Si (diamond): setting the volume per atom by strain along [111] under uniaxial stress

The task: find the strain along [111] under uniaxial stress at which the volume per atom of Si (diamond) comes to 20.135 Å³, within 0.030 Å³. The runs use PBE in CP2K. For this search, the available settings are -2, -1, 0, +1 and +2 %. Values in between cannot be calculated.

We start at +1 %. The result is 20.522 Å³. We know that stretching a crystal usually gives it more volume. The current value is too high. This points to -1 % as the next setting. The result is 20.252 Å³.

The linear estimate from the last two runs is -1.9 %. Nearest to that is -2 %, which gives 20.120 Å³. That is close enough to 20.135 Å³. The search stops after three runs.